## Finding the share of Si replaced by Ge that gives SiC (wurtzite) a chosen lattice parameter c

At which share of Si replaced by Ge does the lattice parameter c of SiC (wurtzite) reach 5.252 Å? We allow a tolerance of 0.010 Å and find the answer with PBEsol calculations in VASP. The settings available to us are limited to 0, 16.7, 50, 83.3 and 100 %, so the search has to stay within these values.

The first run, at 16.7 %, gives 5.093 Å. This is too low. From one run alone we cannot tell which way to move, so a second run is made at 0 %. It gives 5.051 Å.

A straight line through the last two runs reaches the target at about 80 %. The nearest setting available is 83.3 %, and it gives 5.256 Å. That result lies within the tolerance, and we can stop here. The search took three runs.

To keep track of the steps, all runs are collected here in the order they were carried out.

```
share replaced (%),c (Å)
16.7,5.093
0,5.051
83.3,5.256
```